# Solution sheet: share of Ge replaced by Si and the density of Ge3N4 (Fd-3m)

We look for the share of Ge replaced by Si that brings the density of Ge3N4 (Fd-3m) to 4.46 g/cm³. A deviation of 0.10 g/cm³ is allowed. The method is PBE, in the unnamed code. We can run the calculation at 0, 33.3, 66.7, 83.3 and 100 % only.

At 100 %, the first run gives 3.94 g/cm³. Run one used an end setting and came out too low. That leaves settings on one side only. Next is 66.7 %, which gives 4.86 g/cm³. From the last two runs, a straight line puts the target at about 81 %. The nearest setting is 83.3 %. There we get 4.42 g/cm³. This meets the target 4.46 g/cm³. No further runs are needed.